Which of 10 crystals that contain gallium has a minimum direct gap of 3.269 eV within 0.070 eV? Candidates calculated in turn with PBEsol+D3 using GPAW.

Mean nearest-neighbour distance for each candidate, from earlier calculations:

```
candidate,structure,mean nearest-neighbour distance (Å)
GaAl3N4,P-4m2,1.90
GaAlAs2,P-4m2,2.45
GaS,R-3m,2.34
AlGa2As2P,Imm2,2.39
GaAlP2,P-4m2,2.36
Ga2TeSe,P-3m1,2.49
GaN,zinc blende,1.97
GaAlSb2,P-4m2,2.64
AlGa2N3,Cm,1.92
Ga3As2P,I-4m2,2.41
```

Previous results for crystals that contain gallium: larger mean nearest-neighbour distance, mostly smaller minimum direct gap. Used to order the candidates.

Run 1, AlGa2N3: minimum direct gap 2.478 eV. This is too low, so the next candidate has a smaller mean nearest-neighbour distance: GaAl3N4, with 1.90 Å. It gives 3.294 eV. That meets the target of 3.269 eV, so this crystal is the one looked for. Stopped after two runs.